**The hunt through crystals of space group I4mm for a given volume per atom**

The search covers 12 crystals of space group I4mm, looking for one with a volume per atom of 36.52 Å³, within 0.90 Å³. Each candidate is calculated separately with r2SCAN in the unnamed code.

For each candidate, the table below gives its mean atomic mass, which is known beforehand.

| candidate | mean atomic mass (u) |
|---|---|
| BaGa3Cu | 82 |
| Zr4Ti4Cu3Ag | 71 |
| SrAuGe3 | 100 |
| NbMo2CN2 | 54 |
| Al2CuMo2 | 62 |
| Ta2V2Si4As3P | 69 |
| GaBiTeO2 | 88 |
| Cs2PbI5Br | 132 |
| KNa2CuO2 | 30 |
| WSiO5 | 42 |
| Y4Cu4SeS3O4 | 53 |
| Mg2ZrTiO6 | 28 |

Among crystals of space group I4mm, a higher mean atomic mass has mostly gone with a larger volume per atom in earlier results, and the search uses this to pick candidates.

We begin with Ta2V2Si4As3P. Its volume per atom comes out as 14.94 Å³. The value is below the target, so the next choice is Cs2PbI5Br, with a higher mean atomic mass of 132 u, and it gives 45.53 Å³. That is too high, so the next candidate should have a lower mean atomic mass: GaBiTeO2, at 88 u. It gives 17.57 Å³. The result is too low. Aiming higher, we pick a candidate with a higher mean atomic mass, namely SrAuGe3 with 100 u, and obtain 21.68 Å³. The search ends without a match. Going by the results so far and the rule that steered the search, the crystal sought should have a mean atomic mass between 100 u and 132 u, yet none of the untried candidates falls in that range. The closest result came from Cs2PbI5Br, at 45.53 Å³.